Using revPBE in FLEUR, we will calculate the band gap of 12 crystals that contain barium one by one until we find one at 0.5 eV, allowing a deviation of 0.1 eV. The structures used here were relaxed beforehand with a different method, PBE.

As a starting point, the known mean atomic mass of every candidate is listed in the table below.

| candidate | mean atomic mass (u) |
|---|---|
| BaCaSn2O6 (P4/mmm) | 51 |
| BaZr2PbO6 (P4/mmm) | 62 |
| BaMg2P2 (P-3m1) | 50 |
| Ba2ZrSnO6 (P4/mmm) | 58 |
| Ba2HfPbO6 (P4/mmm) | 76 |
| BaSrTi2O6 (P4/mmm) | 42 |
| BaTiO3 (cubic perovskite) | 47 |
| BaMg2Bi2 (P-3m1) | 121 |
| BaMg2Sb2 (P-3m1) | 86 |
| BaTiO3 (R3m) | 47 |
| BaMg2As2 (P-3m1) | 67 |
| BaTiO3 (Amm2) | 47 |

For crystals that contain barium, earlier results show a common pattern: when the mean atomic mass is higher, the band gap is mostly smaller. Let's use that to pick candidates.

As a first try, BaTiO3 (R3m) gives 2.6 eV. Because the result is too high, we choose BaMg2Sb2, whose mean atomic mass of 86 u is higher. Its result is 0.9 eV. That is too high, so next is a crystal with a higher mean atomic mass: BaMg2Bi2, at 121 u. It gives 0.5 eV. This is the crystal we were looking for, so the search is finished.